**The share of Bi replaced by Sb that gives YBi (rock salt) a chosen longitudinal speed of sound**

At which share of Bi replaced by Sb does the longitudinal speed of sound of YBi (rock salt) reach 3.737 km/s? A deviation of 0.040 km/s is allowed. The runs use MACE-MPA-0 in MACE 0.3.16. The settings at which a calculation may be performed are restricted to 0, 25, 50, 75 and 100 %.

The first run is at 75 %. It gives 4.020 km/s.
The value is above the target. The direction is not yet known. A second run at 50 % gives 3.813 km/s.
The last change helped but fell short. Continue in the same direction to 25 %. There the value is 3.625 km/s.
The search ends without a match. 25 % and 50 % are neighbouring settings. Their results bracket 3.737 km/s. Both miss the tolerance. 50 % comes closest, with 3.813 km/s. Linear interpolation puts the target at about 40 %.